**Mg2PdPt (Heusler): finding the strain along [111] under uniaxial stress that gives the wanted density**

I wanted the strain along [111] under uniaxial stress at which Mg2PdPt (Heusler) has a density of 9.368 g/cm³, to within 0.005 g/cm³. To find it, I ran r2SCAN in VASP. I have -1, -0.5, 0, +0.5 and +1 % to choose from when setting up runs, and nothing in between.

I started at -1 %, which gives 9.420 g/cm³. The result so far is too high. Since stretching a crystal usually lowers its density, I moved to 0 %, which gives 9.370 g/cm³. This lies within the tolerance, which ends the search after two runs.